Among 9 crystals that contain scandium, a formation energy of −3.47 eV/atom, within 0.10 eV/atom, is sought. Each candidate is calculated in turn with LDA in VASP. The mean nearest-neighbour distance of each candidate, known from earlier calculations, is listed below.

| candidate | structure | mean nearest-neighbour distance (Å) |
|---|---|---|
| Sc3GaO6 | R32 | 2.0075 |
| La3Sc | Cu3Au type | 3.4857 |
| YSc5N6 | P-3m1 | 2.2432 |
| Ba2ScTaO6 | P4/mmm | 2.1529 |
| ScHfInCo2 | Cmmm | 2.5605 |
| YScN2 | Pmmn | 2.2679 |
| ScInCdO4 | R3m | 2.0885 |
| La2ScRuO6 | Fm-3m | 2.1162 |
| ScAlGa2S6 | R3 | 2.3789 |

Among crystals that contain scandium, those with a larger mean nearest-neighbour distance have mostly had a higher formation energy in earlier results, and the search uses this.

Starting with ScInCdO4 gives a formation energy of −2.39 eV/atom.

The value lies above the target, so Sc3GaO6 is chosen for its smaller mean nearest-neighbour distance, 2.0075 Å. It yields −3.48 eV/atom.

This is within the tolerance, and the search stops at this crystal after two runs.